The aim is to identify which of 11 films with (010) faces has an electron affinity of 2.925 eV within 0.200 eV. Candidates are calculated one after another with PBE in CP2K 2026.2. Prior to these calculations, all structures were relaxed with r2SCAN. Earlier calculations provide the band gap for each candidate. These values are collected below.

```
candidate        crystal structure    film  band gap (eV)
Sr3P4(010)                    Fdd2   4.3 Å          1.360
Al4GaAs5(010)                   Cm   8.0 Å          1.191
Au2O3(010)                    Fdd2   9.6 Å          0.273
Zr2HfTiO8(010)                Cmmm  10.3 Å          1.553
Ta2O5(010)                    Cmmm  19.7 Å          0.960
Li3Al2GaO6(010)               C2/m   4.3 Å          2.432
NbVO5(010)                      Cm   5.5 Å          1.829
ZrGeO4(010)                   Cmmm  10.0 Å          0.646
YGaIn2N4(010)                   Cm   3.6 Å          1.482
Y2O3(010)                     Pccn  12.1 Å          2.362
OsP2(010)                     Pnnm   5.9 Å          0.202
```

In earlier results for films with (010) faces, the electron affinity is mostly smaller when the band gap is larger. The selection of candidates is based on this.

For NbVO5(010), the first candidate, the calculated electron affinity is 4.870 eV.

The last result exceeds the target. A candidate with a larger band gap is therefore calculated: Li3Al2GaO6(010) (2.432 eV), which yields 3.030 eV.

The target is thereby met within the tolerance, and this crystal is taken as the one looked for.